Identifying a crystal among crystals that contain silicon with a required band gap

Among 12 crystals that contain silicon, a crystal with a band gap of 2.49 eV, within 0.20 eV, is sought. The candidates are calculated individually with PBEsol in SIESTA. All calculations start from geometries previously relaxed with PBE.

The mean atomic mass of each candidate is already known and is listed below.

```json
[
  {"candidate": "Sc2TiSiO7 (Cm)", "mean atomic mass (u)": 25.3},
  {"candidate": "LuNbSi2O8 (I-4m2)", "mean atomic mass (u)": 37.7},
  {"candidate": "SiGe7 (I-42m)", "mean atomic mass (u)": 67.1},
  {"candidate": "TiNbSi4 (F222)", "mean atomic mass (u)": 42.2},
  {"candidate": "SiGeN2O (P2_1)", "mean atomic mass (u)": 28.9},
  {"candidate": "Si3N4 (P31c)", "mean atomic mass (u)": 20.0},
  {"candidate": "HfNbSiO6 (Imm2)", "mean atomic mass (u)": 43.9},
  {"candidate": "CoPtSi2 (Pmm2)", "mean atomic mass (u)": 77.5},
  {"candidate": "LuScSi2O7 (C2)", "mean atomic mass (u)": 35.3},
  {"candidate": "Zr3SiO8 (P-4m2)", "mean atomic mass (u)": 35.8},
  {"candidate": "Si5GeC6 (P3m1)", "mean atomic mass (u)": 23.8},
  {"candidate": "Pd2SiGe (Pmma)", "mean atomic mass (u)": 78.4}
]
```

Previous calculations on crystals that contain silicon show that a smaller band gap is mostly found together with a higher mean atomic mass. The next candidate is chosen with this in mind.

The search starts with HfNbSiO6, and the result is 0.00 eV. The last value being too low, Si3N4 follows, with a lower mean atomic mass of 20.0 u. It returns 4.44 eV. A linear estimate places the target at a mean atomic mass of about 30.5 u. The closest remaining choice, SiGeN2O with 28.9 u, returns 3.64 eV. The straight line through the two most recent results reaches the target near a mean atomic mass of 41.7 u. TiNbSi4, with 42.2 u, is the closest candidate left. Its result is 0.00 eV. A straight line through the last two results puts the target at a mean atomic mass of about 33.1 u. Of the remaining candidates, LuScSi2O7 comes closest (35.3 u), and it gives 4.53 eV. On a linear estimate from the last two results, a mean atomic mass of roughly 38.4 u is required. The nearest remaining candidate is LuNbSi2O8, at 37.7 u, which yields 2.58 eV. This is the crystal that was sought, and the search ends here.